# Crystals that contain cadmium: a search by minimum direct gap

Which of these 10 crystals that contain cadmium has a minimum direct gap of 1.20 eV, within 0.07 eV? We calculate the minimum direct gap for one candidate at a time, using LDA in VASP. Before these calculations, the crystal structures had been relaxed with a different method, HSE06. We already have the mean atomic mass for all candidates, as listed here:

```
candidate	structure	mean atomic mass (u)
CdGeN2	Pna2_1	53.26
CdCN2	R-3m	38.11
Mg2CdSeS2	Cmc2_1	50.69
GaCd2CuS4	I-42m	60.79
CdGeP2	I-42d	61.75
Cd4SiGeO8	P2/m	48.45
MgCd2S3	Immm	57.55
CdSiN2	Pna2_1	42.13
CdZnS2	I-42d	60.48
CdP2	Pna2_1	58.12
```

Here is a helpful pattern from earlier results: among crystals that contain cadmium, the minimum direct gap mostly falls as the mean atomic mass rises. So we let the mean atomic mass guide our choice.

1. First we calculate CdCN2 and get a minimum direct gap of 2.29 eV.
2. Too high. So we look for a higher mean atomic mass and choose Mg2CdSeS2, at 50.69 u. Its result is 2.12 eV.
3. We are above the target, which points to a higher mean atomic mass. The next candidate is CdGeP2, with a mean atomic mass of 61.75 u, and it gives 0.69 eV.
4. Following a straight line through the two latest results, we want a mean atomic mass near 57.81 u. MgCd2S3, with 57.55 u, is the closest one left. It gives 0.49 eV.
5. The result for MgCd2S3 moved away from the target, against the rule of thumb. So the mean atomic mass does not decide everything here, and we carry on with the search. We are below the target, which points to a lower mean atomic mass. The next candidate is CdGeN2, with a mean atomic mass of 53.26 u, and it gives 1.17 eV.

That is the crystal we wanted. The search ends here.